Sought: the pressure at which the lattice parameter b of GaInTe2 (I222) reaches 8.371 Å, within 0.010 Å. This is answered by calculations with r2SCAN in the unnamed code. The available settings are limited to 0, 0.5, 1 and 2 GPa.

First, 2 GPa is tried, giving 8.152 Å. The value so far is too low. Since pressure usually shortens the lattice parameters, 0.5 GPa was run next. It gave 8.308 Å. A linear estimate from the last two runs puts the target near −0.11 GPa. The closest setting available is 0 GPa, which gives 8.372 Å. The target of 8.371 Å is met within the tolerance. The search is complete after three runs.